**The biaxial strain in the (0001) plane at which TaN (WC type) reaches a target maximum zone-centre phonon frequency without LO shift**

This section searches for the biaxial strain in the (0001) plane that brings the maximum zone-centre phonon frequency without LO shift of TaN (WC type) to 505.9 cm⁻¹, within 3.0 cm⁻¹. All runs use MACE-MPA-0 in MACE. Our runs are limited to the settings -3, -2, -1 and 0 %.

We begin with a run at -1 %, which gives 466.6 cm⁻¹.

This is too low, and one run does not show which way to move, so we make a second run at -2 %. It gives 486.9 cm⁻¹.

We fit a straight line to the last two runs and find the target at roughly -2.9 %. Running at -3 %, the nearest available setting, gives 506.8 cm⁻¹.

This lies within the tolerance of the target, so the search ends after three runs.